Calculations with PET-OMat-S+D3(BJ) in UPET were used to locate the biaxial strain in the (0001) plane at which the minimum optical phonon frequency of GaBP2 (R3m) came to 126.5 cm⁻¹, within 0.5 cm⁻¹. Only the settings -4.5, -3, -1.5 and 0 % were available for the calculations.

The starting point was −3 %, with a result of 131.1 cm⁻¹. The result exceeded the target. Since one run could not indicate the direction, a further run followed at −1.5 %, which gave 126.6 cm⁻¹. With this value within the tolerance, the search ended.